## Screening of crystals with the cubic Laves structure for a target value of maximum zone-centre phonon frequency without LO shift

A crystal with a maximum zone-centre phonon frequency without LO shift of 308 cm⁻¹, within a tolerance of 7 cm⁻¹, is sought among 9 crystals with the cubic Laves structure. Calculations are performed one crystal at a time, with EAM in LAMMPS.

The following values of volume per atom were taken from earlier calculations on the candidates.

| candidate | volume per atom (Å³) |
|---|---|
| ZrW2 | 18.512 |
| Au2Pb | 21.095 |
| ZrMo2 | 18.087 |
| ZrFe2 | 13.675 |
| MgAg2 | 19.540 |
| Cu2Au | 13.566 |
| ZrCo2 | 13.876 |
| TiMo2 | 17.578 |
| TaFe2 | 13.031 |

In earlier results for crystals with the cubic Laves structure, the volume per atom and the maximum zone-centre phonon frequency without LO shift mostly move in opposite directions: a larger volume per atom goes with a lower maximum zone-centre phonon frequency without LO shift. This trend is used in selecting the next candidate.

TaFe2 was calculated first and yielded 446 cm⁻¹. Since the value was above the target, TiMo2 was tried next, with a larger volume per atom of 17.578 Å³. The result was 322 cm⁻¹. A straight line through the last two results put the target at a volume per atom of about 18.091 Å³. Of the remaining candidates, ZrMo2 came nearest (18.087 Å³) and gave 312 cm⁻¹. With this result inside the tolerance, the search among the crystals was concluded after three runs.